We look for the pressure at which BaZrAl2O6 (P2_1/m) has a lattice parameter a of 5.282 Å (to within 0.003 Å), using PBEsol in VASP 6.6.1. Runs can be performed at 0, 1.5, 3 and 6 GPa, but not at any intermediate setting.

The first calculation, at 0 GPa, yields 5.309 Å.

Given that pressure usually shortens the lattice parameters, we step from a result that is too high to 1.5 GPa. There we find 5.299 Å.

By a linear estimate the target lies near 4.1 GPa. The nearest setting we can use is 3 GPa, which gives 5.284 Å.

With 5.284 Å at 3 GPa, the target of 5.282 Å is reached. In all, three runs were needed.